One at a time, 11 crystals with the rock-salt structure are examined with r2SCAN in GPAW to find a crystal whose maximum zone-centre phonon frequency without LO shift comes to 235.1 cm⁻¹, within 10.0 cm⁻¹. Previous calculations have established the bulk modulus of all the candidates, which are summarised in the table below.

| candidate | bulk modulus (GPa) |
|---|---|
| CdTe | 54 |
| BaO | 75 |
| CsF | 26 |
| NiH | 220 |
| GeC | 187 |
| ScBi | 64 |
| HfC | 251 |
| YP | 90 |
| InC | 140 |
| KF | 36 |
| YSb | 64 |

Earlier results for crystals with the rock-salt structure show that those with a higher bulk modulus mostly also have a higher maximum zone-centre phonon frequency without LO shift, and this guides the choice among the candidates.

Calculated first, YSb has a maximum zone-centre phonon frequency without LO shift of 159.2 cm⁻¹. With the value below the target, YP is chosen for its higher bulk modulus of 90 GPa. Its result is 237.1 cm⁻¹. That matches the target of 235.1 cm⁻¹, so this crystal is the one being looked for.